### Search among crystals that contain germanium for a specified minimum direct gap

This memo reports a search among 9 crystals that contain germanium for one with a minimum direct gap of 0.53 eV, to within 0.10 eV. Candidates are calculated one after another with WC using GPAW. Known values of the volume per atom, from earlier calculations, are as follows.

```
candidate,structure,volume per atom (Å³)
Si5Ge,P-3m1,20.524
SrGaGeH,P3m1,18.765
TiGeO3,cubic perovskite,11.351
SiGeO4,P6_3,16.787
Cd2Ge2AsP3,C2,22.844
Si3Ge,P2_1/m,20.713
HfGeO3,cubic perovskite,13.509
SiGe3,P-4m2,22.176
GeO2,P4_12_12,15.028
```

Within crystals that contain germanium, the volume per atom and the minimum direct gap have tended to move in opposite directions: those with a larger volume per atom mostly have a smaller minimum direct gap. This informs the choice.

Run 1: SiGeO4, with 4.28 eV. Too high. Moving to a larger volume per atom, the next candidate is Cd2Ge2AsP3 (22.844 Å³), which gives 0.48 eV. That matches the target of 0.53 eV, and the search ends after two runs.